**Screening crystals of space group Immm for a target density**

I ask which of 9 crystals of space group Immm has a density of 6.978 g/cm³, within 0.300 g/cm³, and calculate the density for one candidate at a time with PBE in CP2K 2026.2.

The table below gives the known mean atomic mass of all candidates.

\begin{tabular}{lr}
\hline
candidate & mean atomic mass (u) \\
\hline
Hf2GeSnO8 & 56.36 \\
Pd2Pt4Si2Ge & 124.66 \\
AlSb & 74.37 \\
Mg6SiGe2 & 35.46 \\
ZrNbSi2 & 60.08 \\
HfSi2 & 78.22 \\
La2ScS3 & 69.83 \\
Co2PtSi6 & 53.50 \\
CoW2B2 & 89.65 \\
\hline
\end{tabular}

Earlier results for crystals of space group Immm show that those with a higher mean atomic mass mostly have a higher density, and I use this to guide the choice.

For HfSi2, the first candidate, the result is 8.073 g/cm³.

Since the result lies above the target, I choose a candidate with a lower mean atomic mass. It is La2ScS3 (69.83 u), and the result is 5.036 g/cm³.

The linear estimate through the last two points is a mean atomic mass of 75.19 u. The nearest candidate still open is AlSb, with 74.37 u. The result is 5.241 g/cm³.

The search ends without a match. From the results so far and the rule that guided the search, the wanted crystal should have a mean atomic mass between 74.37 u and 78.22 u, but none of the untried candidates falls in that range. The closest result was that of HfSi2, at 8.073 g/cm³.